Calculations with SevenNet-l3i5 in SevenNet search 13 crystals of space group Cm that contain sulfur for a volume per atom of 22.53 Å³, within 0.50 Å³. One candidate is calculated at a time. The mean atomic mass of each candidate is already known. It is listed below.

```
candidate      mean atomic mass (u)
Cd4TeSeS2                     90.04
Cd2Cu2SeS3                    65.88
Cd2Hg2SeS3                   100.14
Mg2Zn2Cd2SO5                  43.02
La4SeS3O4                     66.23
Cd4Se3S                       89.83
Zn4TeSeS2                     66.53
Na4SiGeSO5                    25.39
BaPbSO5                       57.07
Cd3HgS4                       83.26
ZnHgS2                        82.52
Hg4TeSeS2                    134.13
Cu2HgSiTeSeS2                 78.31
```

The search was guided by earlier results for crystals of space group Cm that contain sulfur. In these, the volume per atom is mostly larger where the mean atomic mass is higher. The first candidate is ZnHgS2. Its volume per atom is 23.48 Å³. This exceeds the target. Cu2HgSiTeSeS2 is chosen next, since its mean atomic mass of 78.31 u is lower. The result is 22.84 Å³. The crystal meets the condition. The search took two runs.